Adjustment of pressure to reach a target maximum zone-centre phonon frequency without LO shift in Si3GeSn2 (I-4m2)

The aim is to determine at which pressure the maximum zone-centre phonon frequency without LO shift of Si3GeSn2 (I-4m2) reaches 376.9 cm⁻¹, within 0.8 cm⁻¹. This is addressed with calculations at the PBEsol level in VASP. Calculations are available only at 0, 1, 2 and 3 GPa.

The search begins at 0 GPa, where the result is 366.8 cm⁻¹.

A value that is too low at the very edge of the range leaves only one direction open. Accordingly, 1 GPa is tried next, with a result of 372.4 cm⁻¹.

A straight line through the last two runs reaches the target at about 1.8 GPa. The nearest available setting lies at 2 GPa, where the result is 377.3 cm⁻¹.

The result meets the target of 376.9 cm⁻¹ within the tolerance, so the search stops after three runs.